Out of 10 crystals that contain gallium, I want one whose formation energy comes to −1.97 eV/atom within 0.08 eV/atom. The calculations use MACE-MPA-0 in MACE 0.3.16, and I do them for one candidate at a time.

The candidates and their mean nearest-neighbour distances, taken from earlier calculations, are listed below.

| candidate | structure | mean nearest-neighbour distance (Å) |
|---|---|---|
| ScAl3Ga4O12 | P1 | 1.85 |
| Mn3GaFe3Si | R3m | 2.43 |
| GaHO2 | P2_13 | 1.39 |
| CaGa6 | Pm-3m | 2.63 |
| GaInN2 | I-42d | 2.03 |
| Ga2O3 | R-3c | 1.95 |
| Ga2O3 | R-3 | 1.94 |
| Al3Ga2InAs6 | Pm | 2.49 |
| Ga2In4Sb3As3 | Amm2 | 2.76 |
| Ti2GaSeS2 | C2 | 2.48 |

Earlier results for crystals that contain gallium show that those with a larger mean nearest-neighbour distance mostly have a higher formation energy. I used this to guide the choice.

1. For Al3Ga2InAs6, the first candidate, I get −0.39 eV/atom.
2. Above the target, so next comes Ga2O3 (R-3), whose mean nearest-neighbour distance is smaller at 1.94 Å. It gives −1.93 eV/atom.

The result meets the target value −1.97 eV/atom, so this is the crystal I was looking for.